The goal is a mean nearest-neighbour distance of 3.05 Å, within 0.02 Å, among 13 crystals that contain antimony. We calculate candidates one by one with PBEsol in VASP 6.6.1.

The known mean atomic mass of every candidate appears in the following table.

<table>
<tr><th>candidate</th><th>structure</th><th>mean atomic mass (u)</th></tr>
<tr><td>InSn4Sb3Se10</td><td>Pm</td><td>96.93</td></tr>
<tr><td>Al6GaSbAs6</td><td>Cm</td><td>57.35</td></tr>
<tr><td>GaIn2Sb3</td><td>Cmcm</td><td>110.77</td></tr>
<tr><td>SrHfBi2Sb2</td><td>Aem2</td><td>154.60</td></tr>
<tr><td>Ta2Nb2Sb3As4P</td><td>Cm</td><td>103.64</td></tr>
<tr><td>Al5Ga3Sb4As4</td><td>Pm</td><td>70.68</td></tr>
<tr><td>NaSbO2</td><td>R-3m</td><td>44.19</td></tr>
<tr><td>Al2SbP</td><td>P3m1</td><td>51.67</td></tr>
<tr><td>Ag2AuSb</td><td>P-6m2</td><td>133.62</td></tr>
<tr><td>GdAuSb2</td><td>P4/nmm</td><td>149.44</td></tr>
<tr><td>Mg3BiSb</td><td>P3m1</td><td>80.73</td></tr>
<tr><td>Au3Bi2Sb</td><td>P3m1</td><td>188.44</td></tr>
<tr><td>MgSnSbP</td><td>I2_12_12_1</td><td>73.94</td></tr>
</table>

For crystals that contain antimony, earlier results link a higher mean atomic mass to a larger mean nearest-neighbour distance in most cases, and we pick candidates accordingly.

We start with GaIn2Sb3, which gives 2.79 Å. Too low, so we pick SrHfBi2Sb2, with a higher mean atomic mass of 154.60 u, and get 3.04 Å. That makes this crystal the one we want, and we stop here.